For MoPb2O5 (C2/m), which strain along [010] under uniaxial stress gives a band gap of 3.00 eV? Within 0.01 eV is close enough. Calculations with LAK in VASP 6.6.1 will tell. The structures were relaxed beforehand with r2SCAN. Runs are only possible at -2, -1, 0, +1 and +2 %.

A first calculation at +1 % gives 3.12 eV. That is too high. A second point is needed to see the trend. At 0 % the value is 3.08 eV.

Fit a straight line to the last two points. It meets the target at about -2.0 %. So the next run is at -2 %, the nearest setting, and gives 3.00 eV. That lies within the tolerance. The search is complete after three runs.